At which pressure does the density of BaCaZr2O6 (P4/mmm) come to 5.353 g/cm³, within a tolerance of 0.020 g/cm³? Calculations with PBEsol, carried out in VASP, are used to answer this. Runs were possible at 0, 2.5, 5 and 10 GPa only, and the discussion below is confined to these settings.

At 2.5 GPa, the initial calculation yields a value of 5.395 g/cm³. At 0 GPa, the calculation gives 5.316 g/cm³. This setting was selected because the preceding value was too high and because pressure raises the density. A linear interpolation between the results for 0 GPa and 2.5 GPa suggests that the target of 5.353 g/cm³ would be reached at approximately 1.2 GPa. These two settings are neighbours, however, and neither yields a result within the tolerance, so the search ends without a match. The closer of them is 0 GPa, with 5.316 g/cm³.